**Tuning the density of Ti3Co3SiGe2 (P-62m) by biaxial strain in the (0001) plane**

The task in this entry is to find the biaxial strain in the (0001) plane at which the density of Ti3Co3SiGe2 (P-62m) comes to 6.928 g/cm³, with a tolerance of 0.006 g/cm³. I use PBEsol in VASP 6.6.1. The available settings are limited to -1, -0.5, 0, +0.5 and +1 %. No other settings can be run.

I start at 0 % and obtain 6.986 g/cm³. Because stretching a crystal usually lowers its density, a value that is too high tells me which side to search. I choose +0.5 % and obtain 6.957 g/cm³. A straight line through the last two runs reaches the target at about +1.00 %. The nearest setting available is +1 %, which gives 6.932 g/cm³. This result lies close enough to 6.928 g/cm³, and the search ends after three runs.